For Zn3BeS4 (P3m1), the biaxial strain in the (11-20) plane is sought at which the minimum direct gap equals 2.476 eV to within 0.020 eV. The runs were made in GPAW 26.7.0 with PBEsol. Prior to these calculations, all structures were relaxed with r2SCAN. The runs are limited to -2, -1, 0, +1 and +2 %, and no other settings can be calculated.

A first run was made at −1 %, giving 2.530 eV. This value is too high, and from a single run the direction of the correction cannot be told, so a second run was made at +1 %. It gave 2.340 eV. A linear estimate from the last two runs places the target near −0.4 %. The closest available setting is 0 %, where 2.477 eV was obtained. The tolerance is met, so the search is ended here.